**Screening point defects in crystals that contain zinc by maximum gap near the Fermi level**

The task is to find, among 12 point defects in crystals that contain zinc, one with a maximum gap near the Fermi level of 1.02 eV, to within 0.05 eV. Each candidate needs its own r2SCAN calculation in GPAW 26.7.0. We start from known values. The next table gives the distance to the site's neighbours of each candidate from earlier work.

| candidate | crystal structure | defect | mean distance to neighbours (Å) |
|---|---|---|---|
| Zn6Te5Se | P31m | 16.7% In | 2.91 |
| Zn3Se2S | P3m1 | As-doped, cell of 24 atoms | 2.40 |
| CdZnS2 | P3m1 | 25% I | 2.93 |
| SrZn2P2 | P-3m1 | Cu-doped, cell of 30 atoms | 2.43 |
| MgZnCd2Se4 | Amm2 | Al-doped, cell of 32 atoms | 2.43 |
| Zn3Al2S6 | R3 | 16.7% P | 2.33 |
| Zn2TeS | P3m1 | 25% Al | 2.68 |
| ZnSnAs2 | I-42d | 25% S | 2.52 |
| MgZn2Se3 | P3m1 | Al-doped, cell of 24 atoms | 2.46 |
| ZnO | zinc blende | Te-doped, cell of 32 atoms | 2.48 |
| ZnGeP2 | I-42d | In-doped, cell of 40 atoms | 2.52 |
| Zn4TeSe3 | P-43m | S-doped, cell of 32 atoms | 2.35 |

Among point defects in crystals that contain zinc, those with a larger distance to the site's neighbours mostly have a smaller maximum gap near the Fermi level in earlier results, and this guides our choice.

1. The search begins with As-doped Zn3Se2S. The calculation yields a maximum gap near the Fermi level of 1.85 eV.
2. To bring the value down, you take Zn2TeS with 25% Al, with a larger distance to the site's neighbours (2.68 Å), and obtain 0.73 eV.
3. Too low, so you choose ZnSnAs2 with 25% S, whose distance to the site's neighbours is smaller at 2.52 Å. The calculation gives 0.30 eV.
4. With ZnSnAs2 with 25% S, the value moves the wrong way. The distance to the site's neighbours does not tell the whole story, so you keep searching. Since the value falls short of the target, Cu-doped SrZn2P2 comes next, with a smaller distance to the site's neighbours of 2.43 Å. It gives 1.00 eV.

That matches the target of 1.02 eV, and the search ends after four runs.